### Matching a desired band gap within a set of films that contain aluminium

Which of 15 films that contain aluminium has a band gap of 0.603 eV, within 0.080 eV? To find out, we calculate the band gap of one candidate after another with PBE in the unnamed code. For each candidate, the mean nearest-neighbour distance is already known from previous calculations. The values are:

| candidate | crystal structure | film | mean nearest-neighbour distance (Å) |
|---|---|---|---|
| TiAl2Ni(100) | I4/mmm | 6.5 Å | 2.5827 |
| AlBN2(11-20) | P3m1 | 7.1 Å | 1.6302 |
| Al3Cu2Au(001) | – | 13 Å, Au at the surface | 2.5385 |
| Al3As2P(11-20) | P3m1 | 8.0 Å | 2.4029 |
| ScAlMgO4(11-20) | R3m | 6.5 Å | 1.8982 |
| TiAlCu2(110) | P4mm | 4.1 Å | 2.4989 |
| Al2Cu2Pt(001) | C2/m | 8.9 Å | 2.4899 |
| Al5CoNi4(110) | P4/m | 4.6 Å | 2.4087 |
| AlCo(001) | P2_13 | 4.6 Å | 2.3611 |
| Al3In3Sb2AsP3(10-10) | P31m | 18.9 Å | 2.5194 |
| AlGa2AsP2(010) | – | 12 Å, As at the surface | 2.3740 |
| Al3Ga3Sb2As4(010) | Cm | 18.8 Å | 2.5128 |
| GaAlP2(11-20) | P3m1 | 5.8 Å | 2.3479 |
| LaAl3Ag(100) | I4mm | 6.6 Å | 2.7364 |
| AlGaIn2P4(11-20) | P3m1 | 8.1 Å | 2.4182 |

For films that contain aluminium, previous results indicate that the band gap is mostly smaller where the mean nearest-neighbour distance is larger. This trend is used to choose candidates.

A first calculation, for AlGa2AsP2(010), yields 1.104 eV.

To bring the value down, we go to a larger mean nearest-neighbour distance. The candidate Al3Ga3Sb2As4(010), at 2.5128 Å, gives 0.643 eV.

This crystal therefore meets the requirement, which completes the search.